Calculations with MACE-MPA-0, run in MACE, were set up to find the share of As replaced by Sb at which the Poisson's ratio of AlAs (NiAs type) reached 0.3350, give or take 0.0040. Only a fixed set of settings was available for the simulations: 0, 33.3, 66.7, 83.3 and 100 %.

The initial run was made at 66.7 % and gave 0.3441. The value was above the target, but one run gave no direction, so the next was made at 100 %, giving 0.3556. A straight line through the last two runs reached the target at about 40 %. The nearest available setting was 33.3 %, which gave 0.3218. No setting hit the mark. The neighbours 33.3 % and 66.7 % bracketed 0.3350, yet both missed by more than the tolerance allowed. Of the two, 66.7 % came closest, with 0.3441, and a straight line through both results crossed the target near 53 %.